For Fe2CoAu (P4/mmm), the biaxial strain in the (110) plane is to be found at which the Fermi velocity equals 2.92 ×10⁵ m/s within 0.01 ×10⁵ m/s. Runs are made with PBEsol in GPAW 26.7.0. Structural relaxation was carried out in advance with PBE. No settings other than -4.5, -3, -1.5 and 0 % are available for runs.

Starting at 0 %, the calculation yields 2.75 ×10⁵ m/s.

At the outermost setting used in the first run, the value came out too low, which leaves only the settings on one side. Of these, -3 % is taken next and gives 2.85 ×10⁵ m/s.

From a straight line through the two latest points, the target is expected at about -5.1 %. A run at -4.5 %, the nearest possible setting, gives 2.92 ×10⁵ m/s.

The result agrees with the target, 2.92 ×10⁵ m/s, to within the tolerance. The search is therefore stopped.